Target minimum direct gap in crystals that contain bromine

Candidates: 9 crystals that contain bromine. Target minimum direct gap 1.97 eV ± 0.10 eV. One calculation per candidate, r2SCAN+D4, the unnamed code.

Earlier calculations give the following formation energy for the candidates.

```
candidate   structure  formation energy (eV/atom)
Cs4Br3Cl        Im-3m                     -2.1917
Bi2SBr2O        P-4m2                     -0.8515
InCuBr4          P2/m                     -0.9161
RbLiIBr           R3m                     -1.7861
RbLiBrCl          R3m                     -2.0025
K4Br3Cl         Im-3m                     -2.0972
RbLiBrF           R3m                     -2.3042
Rb4Br3Cl        Im-3m                     -2.1278
HgH4C3Br2N        P-1                     -0.2797
```

Earlier results for crystals that contain bromine show that a higher formation energy mostly goes with a smaller minimum direct gap. This guides the choice of candidates here. The first candidate, Cs4Br3Cl, gives 5.37 eV. Too high, so the search moves to a higher formation energy. Bi2SBr2O, with -0.8515 eV/atom, gives 2.00 eV. This is the crystal sought. Search closed.